Target: a c-axis product of resistivity and mean free path of 8.04 ×10⁻¹⁶ Ω m² for CuAu (P4/mmm), within 0.04 ×10⁻¹⁶ Ω m². The setting varied is pressure, and each run is carried out with PBEsol in the unnamed plane-wave code. The permitted settings are fixed at 0, 5, 10 and 20 GPa, and no other values can be requested.

We start at 0 GPa, which gives 8.78 ×10⁻¹⁶ Ω m². The first run used a setting at the end of the available range, and its result was too high. Only settings on one side therefore remain, and the next to try is 10 GPa, which gives 8.33 ×10⁻¹⁶ Ω m². A linear estimate from the last two results puts the target at roughly 16.4 GPa, so the next run is at 20 GPa. It gives 8.03 ×10⁻¹⁶ Ω m². As this falls within the tolerance, the search is complete after three runs.